Finding the biaxial strain in the (001) plane at which WMoSi3Ge (P4mm) reaches the wanted volume per atom

The task was to find, by calculation with LDA in VASP, the biaxial strain in the (001) plane at which WMoSi3Ge (P4mm) has a volume per atom of 14.2 Å³ within 0.1 Å³. I should say that runs are possible at 0, +1.2, +2.4 and +3.6 % and at nothing in between.

The first setting tried was 0 %, and it gave 13.6 Å³. The value so far is too low. Since stretching a crystal usually gives it more volume, the next setting belongs on the side that corrects this, so I tried +1.2 %, which gives 13.8 Å³. A straight line through the last two runs reaches the target at about +3.6 %. The nearest setting available is +3.6 %, which gave 14.4 Å³. A linear estimate from the last two runs gives about +2.8 %. The next run was therefore at +2.4 %, the nearest available setting, with a result of 14.1 Å³. With 14.1 Å³ at +2.4 %, the target is met. In all, this took four runs.